We want the biaxial strain in the (001) plane at which the mean nearest-neighbour distance of Rb2Se (antifluorite) reaches 3.4163 Å, within 0.0020 Å. PBEsol calculations in GPAW answer this. We restrict the search to the settings we can compute, which are -2.25, -1.5, -0.75 and 0 %.

The search starts at 0 %, with a result of 3.4385 Å. Here stretching a crystal usually moves its atoms apart. Our result is too high, so −0.75 % is the sensible next step. It yields 3.4279 Å.

We draw a straight line through the last two results. It hits the target near −1.57 %. We run at −1.5 %, the closest setting, and get 3.4175 Å. That is close enough to 3.4163 Å, and we stop here after three runs.